Aim of this series: the pressure giving CuO (P4_2/mmc) a mean nearest-neighbour distance of 1.916 Å within 0.002 Å, found from runs with CHGNet 0.3.0 in the chgnet package. Runs were possible only at 0, 2, 4, 6 and 8 GPa.

Started at 2 GPa. Result: 1.944 Å. The value so far was too high. Since pressure usually brings the atoms closer together, the next run used 6 GPa, on the side this pointed to, and gave 1.927 Å. The last two results, joined by a straight line, put the target near 8.6 GPa. The next run was at 8 GPa, the closest available, and gave 1.917 Å. The search ended here, since the result was inside the tolerance. Total: three runs.